The biaxial strain in the (010) plane required for a chosen mean nearest-neighbour distance in TiSi2 (Fddd)

We wish to determine the biaxial strain in the (010) plane for which TiSi2 (Fddd) has a mean nearest-neighbour distance of 2.5000 Å, allowing a tolerance of 0.0040 Å. Each trial is a calculation with PBEsol, carried out in CP2K 2026.2. Runs may be carried out at -2.4, -1.6, -0.8 and 0 %, and at no other settings.

At 0 %, the initial run gives 2.5294 Å.

As the value found so far is too high and stretching a crystal usually moves its atoms apart, the search continues with -1.6 %. The result at this setting is 2.4928 Å.

Between -1.6 % and 0 % the target must be crossed. Accordingly we calculate at -0.8 % and find 2.5111 Å.

No available setting meets the target of 2.5000 Å. It lies between the results for the neighbouring settings -1.6 % and -0.8 %, but both fall outside the tolerance. The nearest result is that for -1.6 %, namely 2.4928 Å, and linear interpolation places the target at about -1.29 %.